This section describes a search among 10 crystals that contain nickel for one whose bulk modulus equals 181.7 GPa, within 3.0 GPa. Each candidate is calculated individually with PBEsol in the unnamed plane-wave code.

The following table gives the volume per atom of each candidate, taken from previous calculations.

| candidate | structure | volume per atom (Å³) |
|---|---|---|
| HfNiSi4 | R-3m | 15.2 |
| Al3NiAgIr | P4mm | 13.7 |
| NbNiSi | half-Heusler | 14.7 |
| NiAuSn | I4/mmm | 17.0 |
| MgNi2Sn | Heusler | 14.1 |
| TiZnNi2 | Heusler | 12.1 |
| TaAlNiRu | P4mm | 13.8 |
| Al8Co3Ni | Pm-3m | 14.7 |
| MgNi5Te6 | P-31m | 18.9 |
| NiS | NiAs type | 12.7 |

The selection of candidates is guided by earlier results for crystals that contain nickel, in which a larger volume per atom mostly goes with a lower bulk modulus.

The search begins with HfNiSi4. Its bulk modulus is calculated to be 143.1 GPa. This is too low, so a crystal with a smaller volume per atom is chosen next: NiS, with a volume per atom of 12.7 Å³. It gives 160.4 GPa. Being below the target, this result points to a crystal with a smaller volume per atom. TiZnNi2, whose volume per atom is 12.1 Å³, gives 180.4 GPa. The value agrees with the target of 181.7 GPa within the tolerance, so this crystal is the one being looked for.